Among 9 crystals that contain lead, the one with an effective electron mass of 0.21 mₑ, within 0.01 mₑ, is sought. Candidates are calculated one after another with PW91, using VASP. Earlier calculations give the following values of minimum direct gap for the candidates.

```
candidate          minimum direct gap (eV)
PbSe (rock salt)                     0.395
Y2TiPbO6 (R32)                       1.711
SnPbB2O6 (R-3)                       3.687
TaPb2BiO6 (Fm-3m)                    0.981
PbTe (rock salt)                     0.807
SrTiSnPbO6 (Pmmm)                    2.521
TaTlPb2O6 (Fm-3m)                    2.080
SrSn2PbO6 (Fm-3m)                    1.083
TiSnPb2O6 (Amm2)                     1.727
```

Previous results for crystals that contain lead show minimum direct gap and effective electron mass rising together in most cases, those with a larger minimum direct gap having a larger effective electron mass. This was used to direct the search.

1. The search begins with SrTiSnPbO6, which gives 0.39 mₑ.
2. Since the result is too high, TaTlPb2O6 is chosen next for its smaller minimum direct gap of 2.080 eV. Its calculated value is 0.28 mₑ.
3. By a straight line through the last two points, the target corresponds to a minimum direct gap of about 1.799 eV. TiSnPb2O6, with 1.727 eV, is the closest of the remaining crystals and gives 0.49 mₑ.
4. The result for TiSnPb2O6 moved away from the target, contrary to the rule of thumb, so the minimum direct gap does not alone determine the outcome. The search continues. To lower the result, a candidate with a smaller minimum direct gap is selected: SrSn2PbO6 (1.083 eV), giving 0.21 mₑ.

This crystal is therefore the one sought.